Screening crystals that contain molybdenum for a prescribed formation energy

The question to be answered is which of 12 crystals that contain molybdenum has a formation energy of -0.2643 eV/atom, within 0.0400 eV/atom. The formation energy is calculated for one candidate at a time with PBE in ABINIT.

The table below lists the volume per atom of the candidates, taken from earlier calculations.

| candidate | structure | volume per atom (Å³) |
|---|---|---|
| AgMo | R-3m | 16.542 |
| MoSi2 | fluorite | 16.767 |
| WMo | R-3m | 16.412 |
| AgMo | CsCl type | 16.721 |
| WMo | CsCl type | 15.966 |
| Al3Mo2 | I4/mmm | 15.493 |
| Ta2MoB6 | R-3m | 9.104 |
| TaVMo | P3m1 | 15.880 |
| IrMo3 | Pmm2 | 15.475 |
| KAgMo2C2 | P-6m2 | 15.846 |
| CuMo | P4/nmm | 14.187 |
| MoP | WC type | 14.576 |

Among crystals that contain molybdenum, a larger volume per atom has mostly been found to go with a higher formation energy. The choice of candidates is guided accordingly.

1. MoSi2 is calculated first. The result is 0.3518 eV/atom.
2. This is too high, so a crystal with a smaller volume per atom is taken next: CuMo, whose volume per atom is 14.187 Å³. It gives 0.2338 eV/atom.
3. A value above the target calls for a crystal with a smaller volume per atom. The choice falls on Ta2MoB6 (9.104 Å³), which yields -0.5246 eV/atom.

On the basis of the results obtained and the rule used to guide the search, the required crystal is expected to have a volume per atom between 9.104 Å³ and 14.187 Å³. None of the candidates not yet calculated falls within this interval. The closest value found is that of Ta2MoB6, -0.5246 eV/atom, and the search is therefore ended after three runs.